At what volume per atom does Sc (Pm-3m) arrive at a pressure of 3.4 GPa, give or take 0.4 GPa? The search below answers this with revPBE calculations in VASP 6.6.1. Runs are available at 23.955, 25.044, 26.133, 27.221, 28.31, 29.399 and 30.488 Å³ and at no other settings.

The search begins at 30.488 Å³, where the result is -3.2 GPa. So far the result is too low. Physics offers a guide here: a smaller volume means a higher pressure. Following that hint, the next run uses 27.221 Å³ and yields 0.0 GPa. Fitting a straight line to the last two points puts the target near 23.7 Å³. At 23.955 Å³, the nearest setting available, the result is 5.2 GPa. A straight line through the last two runs reaches the target at about 25.1 Å³. The nearest available setting is 25.044 Å³, which gives 3.2 GPa. That falls inside the tolerance, which brings the search to a close.